At which share of Na replaced by Li does the lattice parameter b of Na4B2O5 (C2/c) reach 7.60 Å, within 0.05 Å? We answer this with PBE calculations in VASP. Runs are possible only at 0, 12.5, 50 and 100 %, so the answer is limited to these settings.

At 0 %, the first result is 8.07 Å. Run one was made at the edge of the available settings. Its value was too high, which leaves settings on one side only. Setting 50 % comes next and gives 7.63 Å. That meets the target of 7.60 Å within the tolerance. The search ends after two runs.